Finding the share of Cs replaced by Rb that gives CsCl (CsCl type) the wanted density

So, for CsCl (CsCl type), we're looking for the share of Cs replaced by Rb where the density comes out at 3.76 g/cm³, within 0.05 g/cm³. Each run is a PET-OMAD-S calculation in UPET 0.3.1. Here the choice is fixed in advance: a run is possible at 0, 33.3, 66.7 and 100 % and at no other setting.

First we try 100 %, which gives 3.42 g/cm³. Because the first run used an extreme setting and undershot, every remaining candidate lies on the same side. Next up is 33.3 %, and it comes out at 3.92 g/cm³. Put a straight line through the last two results and it crosses the target around 55 %. The closest setting on offer is 66.7 %, which gives 3.67 g/cm³. Neither 33.3 % nor 66.7 % gets within the tolerance, even though 3.76 g/cm³ lies between their results and they are neighbouring settings. So no setting fits. 66.7 % is the nearer one at 3.67 g/cm³, and a straight-line estimate gives about 55 %.